Screening crystals of space group P4/mmm by linear thermal expansion coefficient at 300 K

The question is which of 12 crystals of space group P4/mmm has a linear thermal expansion coefficient at 300 K of 6.44 ×10⁻⁶/K, to within 1.00 ×10⁻⁶/K. We answer it with PBEsol calculations in Quantum ESPRESSO, one candidate at a time. The following table gives the Debye temperature of each candidate as obtained in earlier calculations.

| candidate | elastic Debye temperature (K) |
|---|---|
| Mg4SiPb | 325 |
| ZrHfGe2 | 298 |
| SrCa2SbN | 385 |
| CaPb | 181 |
| LaScP2 | 393 |
| TaMo3 | 409 |
| ZrTiC2 | 792 |
| RbKCl2 | 199 |
| BaSrF4 | 318 |
| Na2HF | 486 |
| ZrHfC2 | 610 |
| SrAgO2 | 388 |

We rely on earlier results for crystals of space group P4/mmm, in which a higher Debye temperature mostly accompanies a smaller linear thermal expansion coefficient at 300 K, to select among the candidates.

We start with LaScP2, whose linear thermal expansion coefficient at 300 K comes out at 13.26 ×10⁻⁶/K. Since the result is too high, the next candidate has a higher Debye temperature. For Na2HF (486 K), we obtain 34.85 ×10⁻⁶/K. Contrary to the rule of thumb, Na2HF lands further from the target, which shows that Debye temperature is not all that counts. The search goes on. To bring the value down, we select ZrTiC2, whose Debye temperature of 792 K is higher, and obtain 6.25 ×10⁻⁶/K. This crystal therefore matches the target of 6.44 ×10⁻⁶/K, and the search stops after three runs.